## Finding the share of Sb replaced by As that gives Al3GaSb3P (Amm2) a chosen band gap

At which share of Sb replaced by As does the band gap of Al3GaSb3P (Amm2) come to 0.215 eV, within 0.030 eV? The following runs with PW91 in ABINIT settle this. All structures were first relaxed with PBE and then used as they were. Runs are limited to 0, 33.3, 66.7 and 100 %, and no other setting can be chosen.

We start at 66.7 % and obtain 0.636 eV.
Since the result is too high and a single point says nothing about the direction, we add a run at 33.3 %, which gives 0.267 eV.
That step helped but did not reach the target. A run further on, at 0 %, gives 0.198 eV.
The result is within the tolerance, which ends the search.

The runs from this workflow are gathered in the table below, in the order of execution.

```
share replaced (%),band gap (eV)
66.7,0.636
33.3,0.267
0,0.198
```